### The biaxial strain in the (0001) plane that gives Sb (R-3m) a chosen minimum optical phonon frequency

For Sb (R-3m), the minimum optical phonon frequency depends on biaxial strain in the (0001) plane. The aim is a value of 111 cm⁻¹, within 2 cm⁻¹. The calculations are done with PBE+D3 in CP2K. The settings at which a calculation may be performed are restricted to -2.4, -1.2, 0, +1.2 and +2.4 %.

At 0 %, the first run yields 103 cm⁻¹. This is too low. One run does not show which way to go. So the second run is at -2.4 %. It gives 117 cm⁻¹.

Draw a straight line through the last two results. It meets the target near -1.4 %. The closest setting is -1.2 %, which gives 110 cm⁻¹. This result is within the tolerance. In total the search used three runs.